This search covers 9 crystals of space group R-3m that contain arsenic and targets a density of states near the Fermi level of 0.54 states/eV per atom within 0.01 states/eV per atom. The density of states near the Fermi level is calculated for each candidate in turn, with LDA in SIESTA.

The table below lists the volume per atom for every candidate, taken from earlier calculations.

```
candidate  volume per atom (Å³)
GaAlAs2                  18.410
As4Te3                   25.160
Ta2Nb3As5                17.631
Zn6As3P                  18.985
LiSn2As2                 22.488
CdSnAs2                  22.058
CdSn2As2                 23.665
AgSn2As2                 22.618
NaSn2As2                 24.894
```

We are guided by a trend from earlier results for crystals of space group R-3m that contain arsenic: a larger volume per atom mostly comes with a lower density of states near the Fermi level.

Starting with Ta2Nb3As5, we obtain a density of states near the Fermi level of 0.79 states/eV per atom.

The result is above the target. Next is CdSnAs2, with a larger volume per atom of 22.058 Å³, giving 0.54 states/eV per atom.

This is the crystal we were after, which completes the search.